Which of 11 crystals that contain magnesium has a formation energy of −1.0308 eV/atom, within 0.0600 eV/atom? The formation energy is calculated for one candidate at a time with PBEsol in Quantum ESPRESSO.

Earlier calculations give the volume per atom of each candidate. They are listed below.

```
candidate	structure	volume per atom (Å³)
MgZn4CdO6	R3	12.4
Mg2SiSnSb4	I-4	32.1
Mg3AsP	Pmm2	22.7
MgGa2GeN4	I-4	11.5
KMgSb	P6_3mc	38.3
MgCu2GeSe2S2	C2	20.5
MgZnH2F2	Cmmm	10.4
MgMn3Te4	P-4m2	30.3
BaMg2	P6_3/mmc	32.4
Mg2HgTe3	P3m1	33.8
MgZn2O3	I4/mmm	9.6
```

For crystals that contain magnesium, the volume per atom and the formation energy mostly rise together. Earlier results show this. The choice of the next candidate follows it.

The first candidate is BaMg2. Its formation energy comes out at −0.1033 eV/atom. This is too high. A crystal with a smaller volume per atom is next: MgCu2GeSe2S2, with 20.5 Å³. It gives −0.5477 eV/atom. The result is above the target. The next candidate should have a smaller volume per atom. MgZn4CdO6, at 12.4 Å³, gives −1.5838 eV/atom. Search closed without a match after three runs. The results so far and the search rule put the wanted volume per atom between 12.4 Å³ and 20.5 Å³. No untried candidate has a volume per atom in that interval. The closest result was that of MgCu2GeSe2S2, at −0.5477 eV/atom.